Calculations with PBE+rVV10L in VASP 6.6.1 were run one candidate at a time to find which of 10 crystals of two elements gives a shear modulus of 83.03 GPa within 4.00 GPa.

The table below records the volume per atom of each candidate, as obtained in earlier calculations.

```json
[
  {"candidate": "InAs (zinc blende)", "volume per atom (Å³)": 29.173},
  {"candidate": "GaAs (zinc blende)", "volume per atom (Å³)": 23.426},
  {"candidate": "GaP (zinc blende)", "volume per atom (Å³)": 20.610},
  {"candidate": "TiN (rock salt)", "volume per atom (Å³)": 9.522},
  {"candidate": "SnC (zinc blende)", "volume per atom (Å³)": 16.424},
  {"candidate": "GaN (zinc blende)", "volume per atom (Å³)": 11.656},
  {"candidate": "MgCl2 (CdI2 type)", "volume per atom (Å³)": 23.021},
  {"candidate": "SnC (rock salt)", "volume per atom (Å³)": 13.662},
  {"candidate": "CdSe (wurtzite)", "volume per atom (Å³)": 29.275},
  {"candidate": "GaSb (zinc blende)", "volume per atom (Å³)": 29.535}
]
```

For crystals of two elements, earlier results indicated that the shear modulus was mostly lower where the volume per atom was larger. The search made use of this.

1. InAs was calculated first. Its shear modulus came out at 24.70 GPa.
2. The value was below the target. MgCl2 followed, with a smaller volume per atom of 23.021 Å³, and yielded 10.43 GPa.
3. The result for MgCl2 moved away from the target, contrary to the rule of thumb, so the volume per atom was not all that counted. The search continued. With the result too low, the search moved to a smaller volume per atom: GaN (11.656 Å³), which gave 102.75 GPa.
4. A linear estimate from the last two results placed the target near a volume per atom of 14.084 Å³. The closest remaining candidate, SnC (rock salt) at 13.662 Å³, returned 102.10 GPa.
5. Since the value exceeded the target, SnC (zinc blende) was chosen for its larger volume per atom of 16.424 Å³. The result was 83.07 GPa.

This crystal matched the requirement, and the search ended after five runs.